Search for a target volume per atom among crystals that contain arsenic

The aim is to find, among 9 crystals that contain arsenic, one with a volume per atom of 30.189 Å³ to within 0.600 Å³. Candidates are calculated one after another using PBE in CP2K 2026.2. Listed below is the mean atomic mass of each candidate, known before the search.

```json
[
  {"candidate": "Ga2AsP (P3m1)", "mean atomic mass (u)": 61.3},
  {"candidate": "In4SbAs2P (Pm)", "mean atomic mass (u)": 95.2},
  {"candidate": "Zn2Sn2AsP3 (C2)", "mean atomic mass (u)": 67.0},
  {"candidate": "CoNiAs2 (P-3m1)", "mean atomic mass (u)": 66.9},
  {"candidate": "AlGaSbAs (Pm)", "mean atomic mass (u)": 73.3},
  {"candidate": "Ni2AsP (P-6m2)", "mean atomic mass (u)": 55.8},
  {"candidate": "AlGaIn2AsP3 (Pmm2)", "mean atomic mass (u)": 61.8},
  {"candidate": "ZnCdGe2As4 (I-4)", "mean atomic mass (u)": 77.8},
  {"candidate": "AlIn3SbAs3 (Pmm2)", "mean atomic mass (u)": 89.7}
]
```

Earlier results for crystals that contain arsenic show that those with a higher mean atomic mass mostly have a larger volume per atom, and this guides the choice. For the first candidate, AlGaSbAs, the volume per atom comes out as 26.965 Å³. A higher mean atomic mass is needed after this low result, and ZnCdGe2As4, at 77.8 u, is calculated next, giving 25.118 Å³. Against expectation from the mean atomic mass, the value for ZnCdGe2As4 lies further from the target. Other factors evidently play a part, and the search continues. Since the result falls short of the target, the next candidate is AlIn3SbAs3, with a higher mean atomic mass of 89.7 u. Its result is 29.884 Å³. In total three runs were needed to find the crystal that was looked for.